Here we search 14 crystals of space group P3m1 for a longitudinal speed of sound of 2.78 km/s, allowing 0.20 km/s either way. Every calculation is a PET-MAD-S 1.6 run in UPET, made for one candidate before moving on.

The mean atomic mass of each candidate is already known and is given in the table below.

```
candidate  mean atomic mass (u)
Cd2HgTe3                 134.70
NbVBC                     41.67
AlGa3P2N2                 40.76
Si3GeC2                   30.15
GaIn2Sb3                 110.77
Al4In2PN5                 36.55
Cu4TeSeS2                 65.61
Zn6Se5S                   68.27
Hg2TeS                   140.21
InCuTe2                  108.39
Mg4TeSe2S                 51.85
Zn2HgS3                   71.25
BeCd3SeS3                 65.17
ScGaN2                    35.67
```

For crystals of space group P3m1, earlier results indicate that the longitudinal speed of sound is mostly lower where the mean atomic mass is higher. We let this steer the search. Starting with ScGaN2, the calculation gives 7.16 km/s. The result is above the target. The next candidate should have a higher mean atomic mass, and GaIn2Sb3, at 110.77 u, gives 3.67 km/s. Drawing a straight line through the two most recent results, we expect the target near a mean atomic mass of 129.92 u. The closest remaining candidate is Cd2HgTe3, at 134.70 u, which yields 2.79 km/s. This is the crystal that meets the target of 2.78 km/s, and we stop after three runs.